Calculations with PBEsol in GPAW are used to locate the biaxial strain in the (001) plane at which the band gap of NiF2 (P4_2/mnm) reaches 1.041 eV to within 0.005 eV. Runs are limited to -1.6, -0.8, 0, +0.8 and +1.6 %, and no intermediate settings are available.

At -0.8 %, the starting point, the result is 1.111 eV. As the result is too high and the direction of change is not yet known, a second calculation follows at -1.6 %. It yields 1.133 eV.

A linear estimate from the last two results places the target near +1.75 %. We therefore run at +1.6 %, the closest available setting, and obtain 1.042 eV. With this, the target of 1.041 eV is met within the tolerance, and the search stops here.